### The strain along [111] under uniaxial stress at which MnCoAgSn (F-43m) attains a given transverse strain

A search was made for the strain along [111] under uniaxial stress at which the transverse strain of MnCoAgSn (F-43m) equals −0.600 % to within 0.060 %, using LDA as implemented in VASP. Only the settings -1.6, -0.8, +0.8 and +1.6 % can be examined, as the runs are restricted to these values.

The first calculation, at −1.6 %, gives 0.555 %. It is known that a crystal that is stretched in one direction usually shrinks across it. As the result so far was too high, the search continued with +0.8 %, yielding −0.302 %. The straight line connecting the two latest results crosses the target at about +1.63 %, and the nearest available choice, +1.6 %, gives −0.611 %. This lies within the tolerance, and the search ended there.